Selection of a crystal from crystals of space group P3m1 for a set minimum direct gap

The aim was to find which of 14 crystals of space group P3m1 had a minimum direct gap of 1.93 eV, within 0.06 eV. The minimum direct gap was calculated with rev-vdW-DF2 in Quantum ESPRESSO 7.5 for one candidate at a time.

For each candidate, the formation energy obtained in earlier calculations is listed in the table that follows.

```
candidate,formation energy (eV/atom)
Sc2Ge2Se2S3,-1.1685
TiSn2Se3S3,-0.6747
CdPb2Cl6,-1.2384
ZrHfSn2Se4S4,-1.0066
ZrSn4Se2S8,-0.7040
Ba3SnI8,-1.7488
CdPb2Br6,-1.0983
W2Mo2Te3Se5,-0.4061
Ge3Te2Se,-0.1523
Sr3SnI8,-1.7416
Ca3SnI8,-1.6951
SnPb3I8,-0.9226
ScGe2BiTe5,-0.4397
Al2TeSe,-0.5338
```

The choice of candidates was guided by earlier results for crystals of space group P3m1, in which the minimum direct gap was mostly smaller where the formation energy was higher.

1. The first calculation, for Ge3Te2Se, yielded 0.69 eV.
2. To raise the result, a candidate with a lower formation energy was selected, namely CdPb2Br6 (−1.0983 eV/atom). It gave 2.20 eV.
3. A straight line through the last two results put the target at a formation energy of about −0.9291 eV/atom. Of the candidates left, SnPb3I8 came nearest, at −0.9226 eV/atom, and it gave 1.94 eV.

This crystal satisfied the requirement of 1.93 eV, and the search closed after three runs.